We search for the biaxial strain in the (001) plane at which the minimum direct gap of BaTe (rock salt) reaches 1.788 eV within 0.008 eV, using PBEsol calculations in GPAW. The available settings are limited to -2, -1, 0, +1 and +2 %.

At -2 %, the first calculation yields 1.653 eV. Because the first run already sits at the end of the available range and its result is too low, the search continues on the one remaining side with 0 %, which yields 1.789 eV. This satisfies the tolerance, and the search concludes.